A crystal with an electron affinity of 3.55 eV, within 0.10 eV, was sought among 13 films with (110) faces. The electron affinity was calculated for one candidate after another with PBEsol in VASP.

Earlier calculations have already provided the band gap of every candidate. These values are listed here:

```
candidate	crystal structure	film	band gap (eV)
VGaS4(110)	Cmcm	11.3 Å	0.722
Cd2As2SO6(110)	–	11 Å, S at the surface	1.873
TiCoBi(110)	half-Heusler	10.5 Å	0.210
RbBr(110)	CsCl type	17.3 Å	3.715
Sc2AlGaN4(110)	P4/mmm	6.5 Å	0.282
RuS2(110)	Pa-3	3.9 Å	0.147
CsRbPt3S4(110)	Fmm2	5.5 Å	0.300
Ti2N2O(110)	Cmc2_1	5.1 Å	2.305
Cd2As2O7(110)	C2/m	10.9 Å	1.949
NaI(110)	rock salt	9.0 Å	3.280
ZrO2(110)	I4_1/amd	7.1 Å	3.250
MgZnSe2(110)	I-42d	6.2 Å	2.322
Mg2SeS(110)	P4/mmm	10.6 Å	2.407
```

For films with (110) faces, a larger band gap has been found in earlier results to go mostly with a smaller electron affinity. The choice was guided by this.

The first candidate taken was CsRbPt3S4(110), and its electron affinity came out as 3.17 eV. To bring the result up, TiCoBi(110) was taken next, as its band gap of 0.210 eV is smaller. It gave 4.03 eV. Too high a result was obtained, and the next candidate, Sc2AlGaN4(110), was picked for its larger band gap of 0.282 eV. Its result is 3.55 eV. The target is met by Sc2AlGaN4(110), which gave 3.55 eV. The search took three runs.